Calculations with vdW-DF-cx in SIESTA are used to determine the strain along [001] under uniaxial stress at which KLiTe (P4/nmm) attains a minimum direct gap of 2.494 eV, to within 0.006 eV. Runs are possible at no settings other than -1, 0, +1 and +2 %, so the question can be answered only to within the spacing of this set.

The search opens with a run at +1 %, which gives 2.534 eV. As the result is too high and one run is not enough to tell the direction, we try -1 % next, which gives 2.610 eV. A linear estimate from the last two results places the target at about +2.1 %, so the next run is made at +2 %, the closest setting available, and gives 2.495 eV. That is close enough to 2.494 eV, so no further run is needed.

The runs described above are collected in the following table in the order in which they were carried out.

| strain (%) | minimum direct gap (eV) |
|---|---|
| 1 | 2.534 |
| -1 | 2.610 |
| 2 | 2.495 |